Finding the pressure that gives Cs2InCuI6 (Fm-3m) the wanted lattice parameter a

Goal: find the pressure at which Cs2InCuI6 (Fm-3m) has a lattice parameter a of 11.60 Å, give or take 0.03 Å. Method: PBE in the unnamed plane-wave code. The runs are limited to the following settings: 0, 1, 2 and 4 GPa.

Starting point 0 GPa, result 11.78 Å. Pressure usually shortens the lattice parameters. Given that the value is too high, 1 GPa is the sensible next setting, and it gives 11.61 Å. Close enough to the target of 11.60 Å. Done after two runs.